### Tuning the density of MnCd4S5 (R3m) by biaxial strain in the (0001) plane

Target: a density of 4.546 g/cm³ for MnCd4S5 (R3m), within 0.007 g/cm³. Setting: biaxial strain in the (0001) plane. Method: WC in SIESTA 5.4.2. Calculations are available only at -3, -2, -1 and 0 %.

At -2 %, the result is 4.639 g/cm³. So far the value is too high. The next setting is -1 %, chosen because stretching a crystal usually lowers its density. It gives 4.590 g/cm³.

A straight line through the last two points meets the target near -0.1 %. We take 0 %, the nearest setting, which gives 4.543 g/cm³. The target is reached within the tolerance. In total, three runs were made.